The target is a minimum direct gap of 2.72 eV for BaHgF4 (R-3m), with an accepted deviation of 0.01 eV. The required pressure is found from a series of PBE calculations in GPAW. Relaxed structures from PBEsol served as input for the calculations reported here. No setting other than 0, 2, 4 and 8 GPa can be used in a run.

Starting at 0 GPa, the first result is 2.64 eV. Because the first run was placed at the end of the available range and its value was too low, the search is restricted to the settings on one side. The next run uses 2 GPa, and 2.68 eV is obtained.

The last two runs are joined by a straight line, which meets the target at roughly 4.0 GPa. A run at 4 GPa, the nearest available setting, yields 2.72 eV. This is within the tolerance around the target of 2.72 eV, and the search is ended after three runs.